Which of the crystals that contain titanium has the wanted bulk modulus?

Among 9 crystals that contain titanium, we look for one with a bulk modulus of 167.12 GPa, within 3.00 GPa. The bulk modulus is calculated with MACE-MPA-0 using MACE, for one candidate after another. For each candidate, the volume per atom is known from earlier calculations:

```
candidate,volume per atom (Å³)
ZrTi4N5 (I4/m),10.19
Zr3TiAl3Ga (Pm),18.42
TiZn2 (cubic Laves),15.09
Sr3Ti2RuO9 (P4/mmm),12.38
RbTiSeO (Pmm2),26.52
Ti5GeSnC5 (Cm),11.83
TiV2WGe8 (C222),15.16
Ti4CoNi2IrSi4 (Pm),13.60
Ti4ZnPbC2 (P-6m2),14.78
```

The choice is guided by earlier results for crystals that contain titanium. In these, a larger volume per atom mostly comes with a lower bulk modulus. First we calculate Ti5GeSnC5 and obtain 177.73 GPa. This is too high, so a crystal with a larger volume per atom comes next: Sr3Ti2RuO9, with 12.38 Å³. It gives 168.47 GPa. That is close enough to 167.12 GPa, and the search ends with this crystal.